## Selecting one of the crystals of space group Pmn2_1 by its Young's modulus

Among 12 crystals of space group Pmn2_1, one is sought whose Young's modulus lies within 10.0 GPa of 219.5 GPa. Each candidate is calculated in turn with PET-OMat-S in UPET 0.3.1. The volume per atom of each candidate is known from earlier calculations and is listed below.

| candidate | volume per atom (Å³) |
|---|---|
| TiWN | 12.18 |
| TiNiGePb | 18.68 |
| MnFeNi2P2 | 11.15 |
| Co2NiCuPt2 | 12.78 |
| NiPdSi2 | 13.63 |
| Co2TeC | 13.49 |
| TiWO5 | 13.57 |
| IrGeP | 16.25 |
| NiAg2Sn | 17.00 |
| ScNbSn2 | 22.22 |
| NbPd2MoSi2 | 14.88 |
| Ta2VN3 | 10.24 |

Earlier results for crystals of space group Pmn2_1 show that those with a larger volume per atom mostly have a lower Young's modulus. This guides the choice of candidates.

The calculation of NbPd2MoSi2, as first candidate, yields 206.8 GPa.

Since the value lies below the target, TiWO5 is chosen for its smaller volume per atom of 13.57 Å³. Its result is 160.8 GPa.

The result for TiWO5 moved away from the target, contrary to the working rule, so the volume per atom is not all that counts. The search continues. Since the value lies below the target, Co2NiCuPt2 is chosen for its smaller volume per atom of 12.78 Å³. Its result is 216.4 GPa.

This is the crystal that was sought, and the search ends.